## Screening of films with (100) faces that contain silicon for a target work function

The 13 candidates are films with (100) faces that contain silicon, and the aim is a work function of 3.44 eV within 0.04 eV. Calculations use PBEsol in GPAW 26.7.0, one candidate per run. Values of mean nearest-neighbour distance from earlier calculations are given for each candidate in the table below.

```
candidate        crystal structure                     film  mean nearest-neighbour distance (Å)
NiSi(100)                     Pnma                    7.7 Å                                 2.27
Hf3Si2(100)                 P4/mbm                    7.0 Å                                 2.60
AlPt4Si3(100)                    –  11 Å, Al at the surface                                 2.41
ZrCuSiP(100)                P4/nmm                    7.1 Å                                 2.42
HfTiSi2Ge2(100)                 C2                    4.4 Å                                 2.54
NaAlSi(100)                 P4/nmm                   16.4 Å                                 2.71
Co2SiGe(100)                  P2_1                   13.4 Å                                 2.32
W3Si5Ge(100)                  Fmm2                    4.6 Å                                 2.54
PdPtSiGe(100)               Pmn2_1                    7.2 Å                                 2.40
TiPtSi2(100)                Pmn2_1                    4.0 Å                                 2.45
PtSi(100)                        –  11 Å, Si at the surface                                 2.40
CoNiSiGe(100)                 P2_1                   13.5 Å                                 2.32
WMoSi2Ge2(100)                   –   8 Å, Ge at the surface                                 2.60
```

Previous results for films with (100) faces that contain silicon indicate that a larger mean nearest-neighbour distance mostly comes with a smaller work function. Candidates were chosen with this in mind.

1. For Hf3Si2(100), taken first, the work function is 3.90 eV.
2. Since the last value exceeds the target, a candidate with a larger mean nearest-neighbour distance is chosen. NaAlSi(100) (2.71 Å) gives 3.43 eV.

This crystal meets the target. The search was completed in two runs.